Among 14 crystals of space group P4/mmm, we look for one with an effective hole mass of 1.925 mₑ, to within 0.060 mₑ. Candidates are calculated one after another with PBE in FLEUR. The crystal structures had been relaxed with PBEsol beforehand. Previous calculations provide the minimum direct gap of all candidates. They are collected in the following table.

```
candidate   minimum direct gap (eV)
Cs2BrCl                         4.9
Tl2IBr                          1.6
Tl2BrF                          1.3
Y2ScAlO6                        2.6
LuBi2ClO4                       1.6
YAlN2                           0.5
Li2TaNbO6                       2.1
TiGe2SnO6                       2.0
Rb4HCl3                         3.6
BaSrH4                          1.1
LiGaO2                          1.2
LiTl2BiCl6                      1.6
Sc2AlInN4                       0.9
Ca2ZrTiO6                       2.0
```

Earlier results for crystals of space group P4/mmm show that those with a larger minimum direct gap mostly have a larger effective hole mass. This guides the choice of the next candidate.

First candidate: Ca2ZrTiO6, with 1.527 mₑ.

Since the value is below the target, we move to a larger minimum direct gap and take Li2TaNbO6, whose minimum direct gap is 2.1 eV. The result is 1.750 mₑ.

Too low, so a larger minimum direct gap is chosen: Rb4HCl3, at 3.6 eV. Result: 1.936 mₑ.

The tolerance is met, and the search ends with this crystal.